## GaInO3 (R-3): setting the density by way of the biaxial strain in the (0001) plane

Here the task is to find which biaxial strain in the (0001) plane gives GaInO3 (R-3) a density of 7.02 g/cm³, within 0.01 g/cm³, and PBEsol calculations in VASP 6.6.1 do the work. What we have to work with is a fixed set of settings, namely -1.6, -0.8, 0, +0.8 and +1.6 %.

The first run is at 0 %, and it comes out at 6.90 g/cm³. The value so far is too low, and since stretching a crystal usually lowers its density, the next setting to try is -1.6 %, which gives 7.02 g/cm³. That is close enough, and with two runs made the search is finished.